The question was at which strain along [100] under uniaxial stress the minimum direct gap of Ba2SrHf4PbO12 (I4/mmm) reaches 3.70 eV, to within 0.01 eV. I've tried to answer it with PBE calculations in Quantum ESPRESSO. We can run at -2.4, -1.6, -0.8 and 0 %, but not at anything in between or beyond those.

The first run, at 0 %, gave 3.83 eV.

The first run used a setting at one end of the range, and its result was too high. That leaves only the settings on one side, so I tried -1.6 % next, which gave 3.75 eV.

Fitting a straight line to the last two runs points to about -2.60 %. The run at -2.4 %, as close to that as the settings allow, gave 3.70 eV.

That falls within the tolerance, so no further runs were needed.

I've listed every run below in the order it was carried out.

| strain (%) | minimum direct gap (eV) |
|---|---|
| 0 | 3.83 |
| -1.6 | 3.75 |
| -2.4 | 3.70 |